The task is to find the biaxial strain in the (100) plane for which the minimum direct gap of Cd8Te6SeS (Pmm2) equals 1.171 eV, allowing 0.009 eV. Runs are done with HSE06@PBE in GPAW. These calculations use geometries relaxed earlier with PBE. Possible settings for the runs: -1, -0.5, 0, +0.5 and +1 % only.

Began at 0 % and got 1.143 eV. Since the value is too low and one run cannot show the trend, a run at -1 % follows. It gives 1.228 eV. The last two runs, joined by a straight line, meet the target at roughly -0.33 %. Using -0.5 %, the nearest available, gives 1.188 eV. Result: no setting found. -0.5 % and 0 % bracket the target of 1.171 eV but both miss it by more than the tolerance, and no setting lies between them. Best is -0.5 % (1.188 eV). Linear estimate for the target: about -0.31 %.